For AlGa5As3P3 (Pm), the biaxial strain in the (010) plane yielding a minimum direct gap of 0.318 eV to within 0.030 eV is sought. PBE calculations with VASP are used for this purpose. The accessible settings were limited to 0, +1.2, +2.4 and +3.6 %, and no intermediate values were considered.

The search is started at +1.2 %, where 0.747 eV is obtained.

The result is too high. Since a single run does not indicate which direction to take, a further calculation at +2.4 % is made, yielding 0.524 eV.

A straight line through the last two runs reaches the target at about +3.5 %. The nearest available setting, +3.6 %, gives 0.299 eV.

The tolerance is therefore satisfied, and the search was completed after three runs.